For WMoO6 (Amm2), the change in volume per atom is to be brought to −2.706 % within 0.200 % by choosing the pressure. Runs use MACE-MPA-0 in MACE 0.3.16. No setting other than 1.5, 3, 4.5 and 6 GPa can be run.

First run at 6 GPa: the result is −4.224 %.

Since the first run sat at the edge of the available settings and its value was too low, the remaining settings all lie on one side. Of these, 3 GPa is tried next and gives −2.360 %.

With the target between the results at 3 GPa and 6 GPa, the run at 4.5 GPa comes next and gives −3.342 %.

Closest result: 3 GPa, at −2.360 %. It is still outside the tolerance. The target of −2.706 % falls between the results for the neighbouring settings 3 GPa and 4.5 GPa, and a straight line between them reaches it at about 3.5 GPa. No setting fits.